A crystal with an electron–phonon coupling constant of 0.492, within 0.020, was searched for among 13 crystals that contain carbon. To this end, the electron–phonon coupling constant was computed with the unnamed code, using r2SCAN, for one candidate at a time. Values of the Drude plasma energy are available from earlier calculations for all candidates and are collected in the following table.

```
candidate  structure  Drude plasma energy (eV)
NbVCO           P3m1                     3.256
NbW2CN2           Cm                     4.595
Nb2C            Pnnm                     3.809
Zr2CN         P4/mmm                     6.177
Ta2C            Pnnm                     3.317
TiVC2           R-3m                     4.868
HfV2C3         P-3m1                     3.815
TiTaNbC3        Imm2                     6.421
Ti2AlC          R-3m                     3.751
VMoC            P3m1                     5.241
Zr3C2           R-3m                     3.172
WMoC2          P-6m2                     3.667
Hf3C2N        I4/mmm                     5.787
```

Earlier results for crystals that contain carbon show that those with a higher Drude plasma energy mostly have a larger electron–phonon coupling constant. This trend was used to guide the choice of candidates.

Initially, Ta2C was calculated, and its electron–phonon coupling constant was found to be 0.220.

A crystal with a higher Drude plasma energy was required, since the result was too low. For NbW2CN2, with 4.595 eV, the calculation yielded 0.500.

Agreement within the tolerance was thereby obtained, and the search among the crystals was ended after two runs.